This search uses LDA in VASP to find the pressure at which AlN (wurtzite) reaches a minimum direct gap of 4.42 eV within 0.02 eV. Keep in mind that a different method, PBE, was used to relax the crystal structures before these calculations were done. The available settings are 0, 3, 6, 9 and 12 GPa. Any answer therefore has to be one of these values.

To start, we try 0 GPa, which gives 4.05 eV. With the starting setting at one extreme and its result too low, the remaining options all lay in one direction. Following that direction, 6 GPa was run next and gave 4.29 eV. Assuming the result changes linearly through the last two runs, the target lies at about 9.2 GPa. Using the nearest possible setting, 9 GPa, we obtain 4.41 eV. This meets the target within the tolerance, and the search stops here. All together, three runs were made.